The task: find one of 11 films with (100) faces whose ionisation energy is 5.87 eV, within 0.20 eV. We calculate candidates one by one with HSE06@PBE in GPAW 26.7.0. r2SCAN provides the relaxed structures. The calculations here start from them.

Earlier calculations give the band gap of each candidate. The table lists them.

| candidate | crystal structure | film | band gap (eV) |
|---|---|---|---|
| AlGa4P5(100) | Imm2 | 5.8 Å | 1.146 |
| AlInTl2Se4(100) | I-42m | 4.0 Å | 1.671 |
| NaBF4(100) | Cmcm | 6.8 Å | 10.123 |
| Al2O3(100) | C2/m | 17.4 Å | 6.233 |
| CsRbO2(100) | Imm2 | 8.4 Å | 2.351 |
| Si3Sn(100) | Pmn2_1 | 10.1 Å, H-capped | 1.575 |
| MgCd2S3(100) | Pmn2_1 | 8.2 Å | 3.102 |
| Pb4TeSeS2(100) | C2/m | 14.0 Å | 1.713 |
| BaCdSbF(100) | P4/nmm | 6.8 Å | 0.923 |
| Mg2Cd2HgTeSe4(100) | C2 | 4.8 Å | 2.100 |
| Cs2PdI6(100) | I4/mmm | 13.8 Å | 1.467 |

Earlier data on films with (100) faces show a trend. Those with a larger band gap mostly also have a higher ionisation energy. We let this trend guide the search.

The search begins with AlInTl2Se4(100), at an ionisation energy of 6.08 eV.

Too high. Cs2PdI6(100) has a smaller band gap, 1.467 eV. Its result is 6.59 eV.

The rule of thumb fails for Cs2PdI6(100). Its value moves the wrong way. The band gap explains only part of the trend. The search continues. We need a lower value, so we move to a smaller band gap. BaCdSbF(100) has 0.923 eV and gives 3.47 eV.

The value falls short. We choose AlGa4P5(100), whose band gap of 1.146 eV is larger. The calculation yields 5.94 eV.

This is the crystal we are looking for, so the search ends.